## Tuning the lattice parameter b of HfVTe2S2 (single layer) by share of Te replaced by Se

Target: lattice parameter b of HfVTe2S2 (single layer) equal to 6.14 Å, within 0.01 Å. The share of Te replaced by Se needed is found from SevenNet-l3i5 calculations in SevenNet 0.13.0. Calculations can be carried out at 0, 25, 50, 75 and 100 % and at no other settings.

The search begins at 75 %, which gives 6.09 Å. Result too low. A second setting, 25 %, is tested to fix the direction. It gives 6.21 Å. The linear estimate is about 54 %. Nearest setting: 50 %. Result: 6.14 Å. The result lies within the tolerance of the target, so the search was ended after three runs.

The table below lists each run described above, in the sequence in which it was made.

```
share replaced (%)  b (Å)
75                   6.09
25                   6.21
50                   6.14
```